Finding the pressure that gives Si6GeSn (R3m) a set volume per atom

Target: a volume per atom of 22.585 Å³ for Si6GeSn (R3m), within 0.050 Å³. Calculations with GFN1-xTB in tblite 0.8.0 search over pressure. Runs can be made at 0, 1, 2 and 3 GPa and at no other settings.

A first calculation at 2 GPa yields 22.698 Å³. Because pressure lowers the volume per atom, a value that is too high points to 3 GPa. That setting gives 22.456 Å³. Neither 2 GPa nor 3 GPa gives a result within tolerance of the target, 22.585 Å³, although the target lies between their results. The nearer one is 2 GPa (22.698 Å³). By a straight line between the two, the target would be reached at about 2.5 GPa.